### Worked solution: matching the effective hole mass of HfSn2S6 (P-3m1) by choice of biaxial strain in the (0001) plane

The task is to find the biaxial strain in the (0001) plane that brings the effective hole mass of HfSn2S6 (P-3m1) to 0.450 mₑ within 0.005 mₑ. I use GLLB-SC in GPAW for each run. The geometries come from a prior relaxation with r2SCAN+D3(BJ). Runs are only possible at -3, -2, -1 and 0 %.

My first calculation is at 0 %, and the result is 1.192 mₑ.

Starting from the extreme setting gave a value that is too high, so I move inward to -1 %. The result is 0.452 mₑ.

The result lies within the tolerance, and I end the search.